## Which biaxial strain in the (001) plane gives LiZnP (half-Heusler) the wanted minimum optical phonon frequency

For LiZnP (half-Heusler), the biaxial strain in the (001) plane giving a minimum optical phonon frequency of 239.3 cm⁻¹ within 0.3 cm⁻¹ is sought by calculation (PBEsol, VASP 6.6.1). The calculations can be done at -2, -1, 0, +1 and +2 % and at no other settings.

Starting at 0 %, the result is 235.6 cm⁻¹. The value is below the target, and the direction is not yet known. Second run at +1 % gives 227.6 cm⁻¹.

The value moved away from the target, so the next run is at -1 %, on the opposite side. It gives 238.4 cm⁻¹. Still short of the target. Next run further on, at -2 %: 239.1 cm⁻¹. That meets the target 239.3 cm⁻¹ within tolerance. Search stopped after four runs.